Target: a substitution energy of 1.079 eV, with a tolerance of 0.200 eV. Candidates: 14 copper-doped crystals. Each is calculated in turn with r2SCAN in the unnamed code.

We start from the distance to the site's neighbours of each candidate, known from earlier calculations:

| candidate | crystal structure | defect | mean distance to neighbours (Å) |
|---|---|---|---|
| ZrAg5 | P4/mmm | Cu-doped, cell of 24 atoms | 2.9160 |
| Co3NiSi4 | R3 | Cu-doped, cell of 32 atoms | 2.5386 |
| La2MgMnO6 | R-3 | Cu-doped, cell of 40 atoms | 2.0283 |
| In2Ag | I4/mcm | Cu-doped, cell of 24 atoms | 2.8527 |
| TiAg | P4/nmm | Cu-doped, cell of 32 atoms | 2.8675 |
| Zn4SeS3 | R3m | Cu-doped, cell of 32 atoms | 2.3121 |
| AlRu | CsCl type | Cu-doped, cell of 32 atoms | 2.5563 |
| Zn3HgS4 | P-4m2 | Cu-doped, +1.2% biaxial strain in the (001) plane, cell of 32 atoms | 2.3021 |
| MgTiNi2Sb2 | I-42d | Cu-doped, cell of 24 atoms | 2.6266 |
| Cd6Se5S | R3 | Cu-doped, cell of 24 atoms | 2.4080 |
| CdS | R3m | Cu-doped, −0.75% biaxial strain in the (111) plane, cell of 32 atoms | 2.3059 |
| MgSnO3 | R-3 | Cu-doped, cell of 40 atoms | 2.1385 |
| AuPt | WC type | Cu-doped, cell of 36 atoms | 2.8014 |
| Ti | hcp | Cu-doped, cell of 36 atoms | 2.8570 |

Earlier results for copper-doped crystals point to a trend. A larger distance to the site's neighbours mostly comes with a lower substitution energy, so we pick candidates accordingly. First up is Cu-doped AlRu, which gives 2.390 eV. The value is above the target. A larger distance to the site's neighbours is therefore sought, and Cu-doped AuPt (2.8014 Å) is calculated next, giving -0.462 eV. A straight line through the last two results puts the target at a distance to the site's neighbours of about 2.6690 Å. Of the remaining candidates, Cu-doped MgTiNi2Sb2 comes closest, with 2.6266 Å, and gives 1.370 eV. The search ends here without a match. Going by the results so far and the rule that guided the search, the crystal we want should have a distance to the site's neighbours between 2.6266 Å and 2.8014 Å, but none of the untried candidates falls in that range. The closest result came from Cu-doped MgTiNi2Sb2, at 1.370 eV.